A target electronic permittivity among crystals that contain lithium

Among 16 crystals that contain lithium, one with an electronic permittivity of 1.799 is sought, within 0.200. The electronic permittivity comes from PBEsol runs in VASP 6.6.1, one candidate after the other. From earlier calculations, the band gap is known for every candidate:

| candidate | band gap (eV) |
|---|---|
| Li3AgCl4 (Pm-3m) | 1.53 |
| LiHSe (Pmc2_1) | 2.48 |
| NaLi5Sb2 (P3m1) | 0.57 |
| Na3Li5O4 (P-43m) | 3.39 |
| Li8TeS3 (Pm-3m) | 2.36 |
| Na3LiAl4O8 (C2) | 3.81 |
| Cs2LiGaH6 (P-3m1) | 1.48 |
| LiF (wurtzite) | 7.59 |
| Li4AsH (I4_1/a) | 0.88 |
| LiBrF6 (R-3) | 3.74 |
| Li2MgZrO4 (I-4m2) | 3.10 |
| Li9P2N (R-3m) | 0.94 |
| RbNa3Li4O4 (Pm) | 2.48 |
| Li3P (P6/mmm) | 0.87 |
| Li2MoO4 (spinel) | 3.94 |
| KLiCdTe2 (I-4m2) | 1.34 |

Earlier results for crystals that contain lithium show that those with a larger band gap mostly have a lower electronic permittivity. This guides the choice of candidate. The first candidate is RbNa3Li4O4, with an electronic permittivity of 3.169. The last result is too high. A larger band gap points to Na3LiAl4O8 (3.81 eV), which gives 2.659. Above the target. Li2MoO4 has a larger band gap, 3.94 eV, and gives 3.538. The result for Li2MoO4 moved away from the target, against the rule of thumb. So the band gap is not all that counts. The search continues. Since the value is too high, LiF is tried next for its larger band gap of 7.59 eV. It gives 1.905. That matches 1.799 within the tolerance. The search stops after four runs.